Among 10 gallium-doped crystals, one with a substitution energy of 1.7 eV within 0.1 eV is sought. Candidates are calculated one after the other with r2SCAN using GPAW.

Values of the change in volume per atom, obtained in earlier calculations, are available for all candidates and are given below.

| candidate | crystal structure | defect | change in volume (%) |
|---|---|---|---|
| SiGe5 | C2/m | Ga-doped, cell of 24 atoms | 0.17 |
| InCuSe2 | I-42d | Ga-doped, cell of 32 atoms | -1.41 |
| SnC | zinc blende | Ga-doped, cell of 32 atoms | -1.30 |
| Ti3Al | P6_3/mmc | Ga-doped, cell of 24 atoms | -0.37 |
| TaGe2B | P3m1 | Ga-doped, cell of 36 atoms | 0.03 |
| WSiC2 | P6_3mc | Ga-doped, cell of 32 atoms | 1.41 |
| Zn2SeS | P6_3mc | Ga-doped, cell of 32 atoms | 1.45 |
| SiGe7 | Amm2 | Ga-doped, cell of 32 atoms | -0.08 |
| HfSiC2 | R3m | Ga-doped, cell of 28 atoms | 1.27 |
| GeC | P3m1 | Ga-doped, cell of 30 atoms | 0.48 |

In selecting candidates, use is made of the observation, based on earlier results for gallium-doped crystals, that a larger change in volume per atom is mostly associated with a higher substitution energy. As the first candidate, Ga-doped SiGe5 is calculated, yielding a substitution energy of 0.2 eV. This value is too low, so a crystal with a larger change in volume per atom is considered next: Ga-doped Zn2SeS, whose change in volume per atom is 1.45 %. It gives 1.8 eV. As this value is within the tolerance of the target, the search is concluded, and this crystal is the one sought.